Search over biaxial strain in the (001) plane for a target density in ZnCdTe2 (Cm)

The question addressed here is what biaxial strain in the (001) plane gives ZnCdTe2 (Cm) a density of 5.790 g/cm³, within 0.020 g/cm³. It is answered by a sequence of bond-order calculations in LAMMPS. Calculations are available only at the following settings: -3, -1.5, 0, +1.5 and +3 %.

A first calculation at 0 % returns 5.876 g/cm³.

So far the result is too high. It is known that stretching a crystal usually lowers its density. The search therefore moves to +3 %, which yields 5.700 g/cm³.

The straight line defined by the last two runs meets the target at approximately +1.5 %. The next run is therefore made at +1.5 %, the nearest available setting, giving 5.785 g/cm³.

With this result inside the tolerance, the search is complete after three runs.